Matching a wanted longitudinal speed of sound within a set of crystals that contain nickel

Among 10 crystals that contain nickel, we look for one with a longitudinal speed of sound of 4.8 km/s, to within 0.1 km/s. Calculations use MACE-MPA-0 in MACE 0.3.16, one candidate per run. The table below lists the volume per atom for each candidate, taken from earlier calculations.

| candidate | volume per atom (Å³) |
|---|---|
| CoNi2Pt (C2/m) | 12.3 |
| FeNi8Pt7 (Fmmm) | 13.2 |
| VCo3Ni2SiGe2 (Pm) | 11.9 |
| Fe3Ni4Ir2 (Fmm2) | 12.2 |
| Co3Ni3PtW (P-4m2) | 12.0 |
| FeCo2Ni4Pt (P4mm) | 11.7 |
| La2AlGa3Ni2 (Amm2) | 20.3 |
| FeNi6Pt (Fm-3m) | 11.8 |
| Al3CoNiIr (P3m1) | 12.6 |
| NiCuPdSn (Pmn2_1) | 14.5 |

For crystals that contain nickel, earlier results show that the longitudinal speed of sound is mostly lower where the volume per atom is larger. We let this guide the search. The calculation for VCo3Ni2SiGe2, our first candidate, gives a longitudinal speed of sound of 5.5 km/s. That result is too high, so a crystal with a larger volume per atom comes next: FeNi8Pt7, whose volume per atom is 13.2 Å³. It gives 4.8 km/s. This crystal meets the target, and the search ends after two runs.